## Selecting a crystal with a target effective electron mass from crystals that contain barium

Among 11 crystals that contain barium, the aim was to find one with an effective electron mass of 0.457 mₑ within 0.006 mₑ. The effective electron mass was calculated for one candidate at a time with GLLB-SC in GPAW 26.7.0. Before the properties were calculated, each structure had been relaxed at the PBEsol level.

For each candidate, the minimum direct gap was already available from earlier calculations and is listed here.

```
candidate,structure,minimum direct gap (eV)
BaCa2As2,Cmc2_1,2.036
BaS,rock salt,4.483
BaSe,rock salt,4.128
BaPb2As2O8,P1,5.798
BaSnTe2,R-3m,2.186
Ba2PCl,R-3m,2.778
BaBeTe2,R-3m,2.040
BaMg2As2,P-3m1,2.910
BaIF,P4/nmm,6.476
BaO,rock salt,4.430
BaTe,rock salt,3.466
```

The choice was guided by earlier results for crystals that contain barium, in which a larger minimum direct gap mostly went with a larger effective electron mass. The first candidate was BaSnTe2, for which the effective electron mass came out as 0.240 mₑ. Since the value fell short of the target, the next candidate had a larger minimum direct gap. This was BaIF (6.476 eV), which gave 0.452 mₑ. This crystal was therefore the one sought, and the search ended.